### Search among crystals that contain cadmium for a chosen minimum direct gap

Which of 10 crystals that contain cadmium has a minimum direct gap of 0.9 eV, within 0.1 eV? The minimum direct gap is calculated for one candidate at a time with PBEsol+D3(BJ) in SIESTA.

For each candidate, the mean nearest-neighbour distance is known from earlier calculations. The values follow.

| candidate | structure | mean nearest-neighbour distance (Å) |
|---|---|---|
| Zn4CdSe3S2 | I-4m2 | 2.40 |
| Zn3Cd2S5 | R3m | 2.36 |
| CdS | wurtzite | 2.51 |
| BaCdC2O6 | R-3m | 1.56 |
| Cd3HgSe2S2 | Pmm2 | 2.54 |
| CdSnO2 | P2_1/m | 2.14 |
| ZnCdTe2 | P3m1 | 2.67 |
| CdF2 | rutile | 2.21 |
| Mg2ZnCdSe4 | Cm | 2.51 |
| Cd2HgTe3 | P3m1 | 2.77 |

Within crystals that contain cadmium, the minimum direct gap is mostly smaller where the mean nearest-neighbour distance is larger. Earlier results show this trend. It guides which candidate comes next.

The first run is for CdS. Its minimum direct gap is 1.3 eV.

The result is above the target. The next candidate should have a larger mean nearest-neighbour distance. Cd2HgTe3, at 2.77 Å, gives 0.4 eV.

Linear estimate from the last two results: mean nearest-neighbour distance of about 2.63 Å. Nearest remaining candidate: ZnCdTe2, at 2.67 Å. Result: 1.0 eV.

This crystal is the one sought. The search ends.